## Which strain along [001] under uniaxial stress gives Zn5Te4Se (Cm) the right minimum direct gap

We want to find the strain along [001] under uniaxial stress at which Zn5Te4Se (Cm) has a minimum direct gap of 0.94 eV, give or take 0.01 eV. To get there, we run PBEsol in VASP. The runs are limited to 0, +1, +2 and +3 %, with nothing in between.

We start at 0 % and get 1.08 eV. Here the first run already used the outermost setting and landed too high. With only one side left to try, we take +2 %, and the result is 0.97 eV.

If you draw a straight line through the last two points, it reaches the target near +2.5 %. So we go to +3 %, the closest available, and get 0.92 eV. We end up between +2 % and +3 %, two adjacent settings whose results straddle 0.94 eV. Neither is close enough. If we pick the nearer, that's +3 % at 0.92 eV, and a straight line between the two results crosses the target at around +2.6 %.